This entry looks for the pressure at which La2YScO6 (Amm2) has a mean nearest-neighbour distance of 2.184 Å, within 0.002 Å. The runs use PBEsol in SIESTA 5.4.2. The settings that can be computed are 0, 5, 10 and 15 GPa.

Starting at 0 GPa gives a value of 2.201 Å.

A value that is too high calls for a change of setting. It is known that pressure usually brings the atoms closer together. This points to 5 GPa. With 5 GPa, the value is 2.184 Å.

The search ends here, after two runs. The result is within the tolerance.